The question addressed here is at which thickness of a film with (11-20) faces the work function of Ti2O (CdI2 type) reaches 2.608 eV, within 0.006 eV, and it is answered by PBE calculations in SIESTA. Calculations are available only at 4.5, 6, 7.4 and 8.9 Å, so the answer can be given only in terms of these settings.

Starting at 8.9 Å, the first run returns 2.490 eV. The opening run used a setting at the limit of the range, and its value turned out to be too low. This left only one side of the range open, so the search moved on to 7.4 Å, where the value was 2.493 eV. The direction was right but the step was too small, so the search moves on to 6 Å, where the result is 2.503 eV. This is closer to the target but still short of it, and the search therefore continues in the same direction at 4.5 Å, which yields 2.610 eV. This falls within the tolerance around the target of 2.608 eV, so the search closes after four runs.

The runs described above are collected in the table below, in the order in which they were carried out.

| thickness (Å) | work function (eV) |
|---|---|
| 8.9 | 2.490 |
| 7.4 | 2.493 |
| 6 | 2.503 |
| 4.5 | 2.610 |